The target is a density of 5.11 g/cm³ for Mg2Sn2Te3S (Pmmm), within 0.01 g/cm³. The setting to vary is the biaxial strain in the (001) plane. Each run uses SevenNet-l3i5 in SevenNet. The available settings are 0, +1.5, +3 and +4.5 %, and no others.

We begin at 0 % and get 5.30 g/cm³. So far the value is too high. Since stretching a crystal usually lowers its density, we move to +3 %. The result is 5.10 g/cm³. The value lies within the tolerance, so we stop.